Task: find the biaxial strain in the (001) plane at which the density of FeS2 (Pnnm) reaches 5.01 g/cm³, within 0.02 g/cm³. Calculations use PET-OMat-S in UPET. The search is confined to -1.5, 0, +1.5 and +3 %, since runs are possible at these settings only.

Starting at 0 %, the result is 4.90 g/cm³.

Status: the value is too low. It is known that stretching a crystal usually lowers its density. Setting -1.5 % lies on the side this indicates, and its result is 5.01 g/cm³. This agrees with the target within tolerance, which ends the search.